# Which of the crystals of space group P2/m has the transverse speed of sound I am after

Goal: among 12 crystals of space group P2/m, one with a transverse speed of sound of 3.500 km/s, within 0.050 km/s. I run PBEsol in the unnamed code on the candidates one after the other. Here is the mean nearest-neighbour distance of each candidate, as known from earlier work:

| candidate | mean nearest-neighbour distance (Å) |
|---|---|
| Mg2AlIn | 3.0218 |
| SrEuMg4Sb4 | 2.9397 |
| TaMoAs4 | 2.5622 |
| ZrHf3O8 | 2.0840 |
| LuYF6 | 2.2140 |
| LuScF6 | 2.1338 |
| Pb4Te2SeS | 3.0551 |
| Cd4Te2SeS | 2.8290 |
| ZrVMo2 | 2.6613 |
| NbWMo2 | 2.7326 |
| CaCuAuSn2 | 2.7351 |
| BaSrMg4Sb4 | 2.9727 |

Previous results for crystals of space group P2/m link a larger mean nearest-neighbour distance with a lower transverse speed of sound in most cases, and I choose the next candidate with that in mind.

For CaCuAuSn2, the first candidate, the result is 1.712 km/s.

That falls short, so I went to a smaller mean nearest-neighbour distance with LuScF6 (2.1338 Å): 2.826 km/s.

To bring the value up I chose ZrHf3O8, whose mean nearest-neighbour distance of 2.0840 Å is smaller. Its result is 3.479 km/s.

Good enough: this crystal meets the target, and it took three runs.